The search looked for a density of states near the Fermi level of 0.594 states/eV per atom, within 0.020 states/eV per atom, among 9 crystals of space group R3m. Each candidate was calculated in turn in VASP at the rMS-RPBEl level. All crystals were taken in structures that had already been relaxed with r2SCAN.

The following table gives the known mean atomic mass of each candidate.

| candidate | mean atomic mass (u) |
|---|---|
| Sr2ZnPt | 108.9 |
| Sr2HgPt | 142.7 |
| SrZrPI | 84.2 |
| Ta2Nb2VC5 | 65.9 |
| Ga4SbAs4N | 71.4 |
| CoNiPtSi3 | 66.2 |
| Sr2LiPt | 94.3 |
| AlGa4As4N | 62.0 |
| Sr2CdPt | 120.7 |

In earlier results for crystals of space group R3m, those with a higher mean atomic mass tended to have a higher density of states near the Fermi level. Candidates were chosen with this in mind.

First, Sr2ZnPt was taken, giving a density of states near the Fermi level of 0.564 states/eV per atom.

To raise the value, Sr2CdPt was calculated next, its mean atomic mass being 120.7 u and thus higher. The result was 0.603 states/eV per atom.

With this result the crystal sought was found, and no further candidates were calculated.